## Search among crystals that contain chromium for a given maximum atomic spin moment

The question is which of 12 crystals that contain chromium reaches a maximum atomic spin moment of 2.112 μB, within 0.040 μB. Each candidate is calculated in turn, with PBEsol in GPAW.

Table: volume per atom for each candidate, from earlier calculations.

```
candidate  structure  volume per atom (Å³)
TiCrSe2        P-3m1                16.803
NbCrSi4N6      P-3m1                 8.980
MnCr4FeB4       P4/m                 8.594
Rb2CrTlF6      Fm-3m                18.097
VCrSe2         P-3m1                16.618
Cr2FeS4       spinel                16.389
CrRhS2O2        Cmmm                13.096
CrO2        fluorite                 8.425
CrCdTe2          R3m                31.154
Rb3CrBr6      I4/mmm                38.951
CrRu2Si      Heusler                12.583
HfCr         WC type                17.305
```

Guide for the search: in earlier results for crystals that contain chromium, the maximum atomic spin moment is mostly larger where the volume per atom is larger.

1. TiCrSe2 is calculated first. The maximum atomic spin moment is 2.865 μB.
2. The last result is too high, so the search moves to a smaller volume per atom. MnCr4FeB4 (8.594 Å³) gives 1.463 μB.
3. A linear estimate places the target near a volume per atom of 12.394 Å³. The next candidate is CrRu2Si (12.583 Å³), the closest of those remaining, with a result of 1.975 μB.
4. A straight line through the last two results puts the target at a volume per atom of about 13.650 Å³. Of the candidates left, CrRhS2O2 comes nearest with 13.096 Å³, and it gives 2.087 μB.

It meets the target of 2.112 μB within the tolerance. The search stops after four runs.